Goal: pick, from 12 crystals of space group P3m1 that contain silver, a crystal with a maximum zone-centre phonon frequency without LO shift of 285 cm⁻¹ within 10 cm⁻¹. The maximum zone-centre phonon frequency without LO shift comes from r2SCAN runs in the unnamed code, one candidate at a time. We already know the mean nearest-neighbour distance of each candidate from earlier calculations, listed here.

```json
[
  {"candidate": "TiAgIrRu", "mean nearest-neighbour distance (Å)": 2.687},
  {"candidate": "InAg2Au", "mean nearest-neighbour distance (Å)": 2.906},
  {"candidate": "InAgAuSb", "mean nearest-neighbour distance (Å)": 2.812},
  {"candidate": "CuAgIrRu", "mean nearest-neighbour distance (Å)": 2.639},
  {"candidate": "AlAgSe2", "mean nearest-neighbour distance (Å)": 2.550},
  {"candidate": "AlAgS2", "mean nearest-neighbour distance (Å)": 2.412},
  {"candidate": "AlAgTe2", "mean nearest-neighbour distance (Å)": 2.762},
  {"candidate": "AgPt2Ru", "mean nearest-neighbour distance (Å)": 2.705},
  {"candidate": "AlAgO2", "mean nearest-neighbour distance (Å)": 1.975},
  {"candidate": "Al2CuAg", "mean nearest-neighbour distance (Å)": 2.640},
  {"candidate": "AlCuAg", "mean nearest-neighbour distance (Å)": 2.610},
  {"candidate": "AgRhIr2", "mean nearest-neighbour distance (Å)": 2.687}
]
```

Earlier results for crystals of space group P3m1 that contain silver show that a larger mean nearest-neighbour distance mostly goes with a lower maximum zone-centre phonon frequency without LO shift. This guides the choice of the next candidate.

1. We start with AlAgSe2, which gives 362 cm⁻¹.
2. Too high. The next choice is TiAgIrRu, with a larger mean nearest-neighbour distance of 2.687 Å, and it returns 219 cm⁻¹.
3. A straight line through the last two results puts the target at a mean nearest-neighbour distance of about 2.624 Å. The closest remaining candidate is AlCuAg, at 2.610 Å, and it gives 292 cm⁻¹.

This crystal satisfies the target of 285 cm⁻¹ within the tolerance, and the search closes after three runs.